Among 11 crystals that contain aluminium, one with a band gap of 0.599 eV, within 0.100 eV, is sought. Candidates are calculated one at a time with LDA in SIESTA 5.4.2. Structures had been relaxed with PBEsol before these calculations.

The candidates, with their known mean atomic mass:

```
candidate             mean atomic mass (u)
Al2GaN3 (I-4m2)                         28
GaAlAs2 (P3m1)                          62
AlGaCo2Cu2Ru2 (P4mm)                    68
AlB3N4 (P-43m)                          14
AlInAs2 (R3m)                           73
Al5Cu (Amm2)                            33
AlGa2C2 (I4/mmm)                        38
Zr4MnAl7 (Amm2)                         51
AlGa2In2P5 (R3m)                        55
Sc2AlGaO6 (R3)                          28
AlN (zinc blende)                       20
```

Among crystals that contain aluminium, those with a higher mean atomic mass have mostly had a smaller band gap in earlier results, and the choice of candidates follows this.

For AlGa2In2P5, the first candidate, the band gap is 0.873 eV.

Too high, hence a higher mean atomic mass. GaAlAs2, at 62 u, gives 0.837 eV.

This is too high, so a crystal with a higher mean atomic mass comes next: AlGaCo2Cu2Ru2, with 68 u. It gives 0.000 eV.

Search ended without a match after three runs. From the results and the search rule, the wanted crystal should have a mean atomic mass between 62 u and 68 u, but no untried candidate falls in that range. Closest result: GaAlAs2, at 0.837 eV.